This section determines, by GFN1-xTB calculations in tblite, the biaxial strain in the (110) plane that brings the mean nearest-neighbour distance of ScGa3N4 (Pm-3m) to 2.141 Å within 0.001 Å. Only the settings 0, +0.5, +1 and +1.5 % can be computed.

The first run, at 0 %, gives 2.134 Å. Present result: too low. Relevant relation: stretching a crystal usually moves its atoms apart. Next setting: +1 %. Result at +1 %: 2.141 Å. The deviation from 2.141 Å is within the tolerance. The search is complete after two runs.